# Search over pressure for a target volume per atom in CuSbSeO (R3m)

At which pressure does the volume per atom of CuSbSeO (R3m) come to 16.8 Å³, to within 0.1 Å³? Calculations with PBEsol in GPAW are used to answer this. Calculations are available only at the following settings: 0, 2, 4 and 8 GPa.

The search begins at 0 GPa, where the result is 18.1 Å³. So far the result is too high. It is known that pressure lowers the volume per atom. The search therefore moves to 4 GPa, which yields 17.2 Å³. The last step moved the value in the right direction but not far enough, so the next run is made further on, at 8 GPa. It gives 16.6 Å³. The target of 16.8 Å³ is not reached within the tolerance at any available setting. It falls between the values obtained at 4 GPa and 8 GPa, which are neighbours in the list of settings. The setting 8 GPa gives the nearest value, 16.6 Å³, and linear interpolation suggests about 6.7 GPa for the target.

For reference, all runs are summarised below in chronological order.

```
pressure (GPa),volume per atom (Å³)
0,18.1
4,17.2
8,16.6
```